The volume per atom across crystals that contain indium: a search for one value

Among 11 crystals that contain indium, we look for one with a volume per atom of 12.613 Å³, within 0.500 Å³. We calculate candidates one by one with SevenNet-0 in SevenNet.

For each candidate, the table gives the known mean atomic mass.

| candidate | mean atomic mass (u) |
|---|---|
| SrLaInO4 (I4mm) | 57.9 |
| Sc2InN3 (I4/mmm) | 41.1 |
| InCuIr4O8 (F-43m) | 76.8 |
| Y2Sc4AlIn3N10 (C2) | 43.5 |
| In2Os2O7 (Fd-3m) | 65.6 |
| AlInAsP (Pmm2) | 61.9 |
| YScIn2O6 (R3) | 45.9 |
| Ce2InNi2 (P4/mbm) | 102.5 |
| In5Sb2As3 (Imm2) | 104.2 |
| Sr2TaInO6 (Fm-3m) | 56.7 |
| AlGa3In6P10 (C2) | 61.7 |

Earlier results for crystals that contain indium show that those with a higher mean atomic mass mostly have a larger volume per atom. We use this to guide the choice.

First we calculate In2Os2O7, which gives a volume per atom of 11.917 Å³. Too low. A higher mean atomic mass should help, so we try InCuIr4O8 (76.8 u) and get 12.408 Å³. That value matches the target, 12.613 Å³, and the search ends after two runs.